Among 12 films with (11-20) faces, a crystal with an ionisation energy of 5.208 eV, within 0.060 eV, is sought. Calculations with PBEsol in Quantum ESPRESSO 7.5 are carried out for one candidate after another.

The band gap of each candidate, known from earlier calculations, is listed in the following table.

```
candidate            crystal structure                    film  band gap (eV)
BaCa2S3(11-20)                   P-3m1                   8.3 Å           2.12
Zn3BeSeS3(11-20)                   R3m                   7.5 Å           2.61
MgZn2O3(11-20)                    P3m1                   4.8 Å           1.96
CuCl(11-20)                   wurtzite                   7.5 Å           1.36
Pb5Se2S3(11-20)                   R-3m                   8.5 Å           1.15
In2SbP(11-20)                      R3m                   4.4 Å           1.46
Ga2In2SbAsP2(11-20)                  –  8 Å, Sb at the surface           1.26
MgZnTe2(11-20)                     R3m                   8.8 Å           2.09
AlH3(11-20)                       R-3c                  11.0 Å           1.94
Y2ScAlO6(11-20)                    R-3                   8.2 Å           3.71
BaSrI2F2(11-20)                   R-3m                   4.3 Å           3.61
Zn5SeS4(11-20)                     R3m                   5.7 Å           2.50
```

For films with (11-20) faces, earlier results indicate that the band gap and the ionisation energy mostly rise together. Candidates were therefore chosen on this basis.

The calculation for the first candidate, Y2ScAlO6(11-20), yields 6.091 eV. A crystal with a smaller band gap is required, as the last value is too high. Zn5SeS4(11-20), whose band gap is 2.50 eV, yields 6.026 eV. Since the value is too high, a candidate with a smaller band gap is chosen. CuCl(11-20) (1.36 eV) gives 5.347 eV. The last value lies above the target. Moving to a smaller band gap, Pb5Se2S3(11-20) (1.15 eV) is calculated, and 4.653 eV is obtained. The straight line through the two latest results indicates a band gap of about 1.32 eV. Among those left, Ga2In2SbAsP2(11-20), at 1.26 eV, is nearest. It yields 5.033 eV. For the band gap, the data obtained so far and the rule guiding the search place the wanted crystal between 1.26 eV and 1.36 eV. No untried candidate is found in this range, and the search is therefore closed without a match. Across five runs, the result nearest to 5.208 eV was recorded for CuCl(11-20), at 5.347 eV.